A target mean nearest-neighbour distance among crystals of space group P1 that contain silicon

Goal: a mean nearest-neighbour distance of 2.28 Å, within 0.03 Å, among 12 crystals of space group P1 that contain silicon. Method: r2SCAN in the unnamed code, applied to one candidate after another. The mean atomic mass is available for all candidates:

<table>
<tr><th>candidate</th><th>mean atomic mass (u)</th></tr>
<tr><td>AlInSiGeO7</td><td>32.23</td></tr>
<tr><td>Cd2SiGeAs3P</td><td>72.66</td></tr>
<tr><td>Si3SnSe7S</td><td>65.65</td></tr>
<tr><td>HfSi4Ge3O16</td><td>31.86</td></tr>
<tr><td>Cd2Cu4Si2Te7Se</td><td>94.21</td></tr>
<tr><td>SiSn3Se7S</td><td>80.76</td></tr>
<tr><td>Al3Co8Si5</td><td>43.30</td></tr>
<tr><td>HfSiGe4Sn2O16</td><td>41.27</td></tr>
<tr><td>LaYSiGeO7</td><td>40.05</td></tr>
<tr><td>Al4Ga4SiGe3O20</td><td>29.77</td></tr>
<tr><td>AlAgSiTeSe3</td><td>75.35</td></tr>
<tr><td>Si9Ge3N16</td><td>24.81</td></tr>
</table>

The trend holds within crystals of space group P1 that contain silicon. Earlier results link a higher mean atomic mass to a larger mean nearest-neighbour distance in most cases. So the mean atomic mass guides the choice.

1. The search begins with AlAgSiTeSe3, which gives 2.40 Å.
2. Above the target, so we move to a lower mean atomic mass. Cd2SiGeAs3P (72.66 u) yields 2.39 Å.
3. The result is too high. Si3SnSe7S has a lower mean atomic mass, namely 65.65 u. It comes out at 2.27 Å.

The target was 2.28 Å. This crystal meets it, so the search stops here.